### Finding the pressure at which CdSe (zinc blende) reaches a target lattice parameter a

Here is how I found the pressure at which CdSe (zinc blende) has a lattice parameter a of 6.09 Å, to within 0.01 Å. All runs were done with PET-OMat-S in UPET. I should add that I can only run the calculations at 0, 1, 2, 3 and 4 GPa and at nothing in between.

I started at 1 GPa and got 6.16 Å. The value so far was too high, and since pressure usually shortens the lattice parameters, the next setting had to lie on the side that corrects this. I chose 2 GPa, which gave 6.12 Å.

On a straight line through the previous two points the target falls at about 2.8 GPa. Taking the nearest setting, 3 GPa, gave 6.09 Å. Since this lies within the tolerance, the search was complete after three runs.